Among 9 crystals of space group P4/mmm that contain chlorine, find one with a density of 2.190 g/cm³ to within 0.200 g/cm³. Each candidate needs its own PBEsol calculation in Quantum ESPRESSO 7.5.

The mean atomic mass of each candidate is known in advance. Here it is.

```
candidate   mean atomic mass (u)
CsRbPb2Cl6                    85
KNaCl2                        33
YBi2ClO4                      76
Ag2BrCl                       83
K2HCl                         29
CsScBr2Cl                     75
RbKCl2                        49
CsRbGe2Cl6                    58
K2PtCl4                       59
```

In crystals of space group P4/mmm that contain chlorine, mean atomic mass and density mostly move together. Those with a higher mean atomic mass tend to have a higher density. We choose with this in mind.

1. We begin with RbKCl2. It gives 2.479 g/cm³.
2. This is above the target. Next comes KNaCl2, whose mean atomic mass is lower: 33 u. It gives 2.073 g/cm³.

The search ends here. This crystal is the one.